## Finding a chosen band gap among crystals that contain titanium

Goal: among 15 crystals that contain titanium, find one with a band gap of 2.55 eV (tolerance 0.10 eV). Each candidate is calculated separately in GPAW 26.7.0 at the r2SCAN level. Geometries come from an earlier relaxation with PBEsol. The mean atomic mass, already known, is listed for each candidate:

```
candidate     structure  mean atomic mass (u)
CdTiO3              R32                 41.65
TiZn3        Cu3Au type                 61.00
TiN           rock salt                 30.94
Ti3Hg             Pm-3n                 86.05
TiCoGe            P-62m                 59.81
Sr2TiPbO6          I4/m                 52.63
TiC         zinc blende                 29.94
Ti2In3Au3          Amm2                128.89
Ti2TaC3           P-6m2                 52.12
TiRu             P4/nmm                 74.47
ZrTiPb2O6        P4/mmm                 64.95
TiSiO4             Cmmm                 23.32
HfTiO4             Pmma                 48.39
TiGeO4            P-4m2                 30.75
SrLaTiAlO6        F-43m                 39.74
```

Choice of candidate uses a trend from earlier results: among crystals that contain titanium, those with a higher mean atomic mass mostly have a smaller band gap. The first calculation, for Ti3Hg, gives 0.00 eV. The result lies below the target. The next candidate therefore has a lower mean atomic mass: TiGeO4, at 30.75 u, which gives 2.56 eV. That matches. Search done after two runs.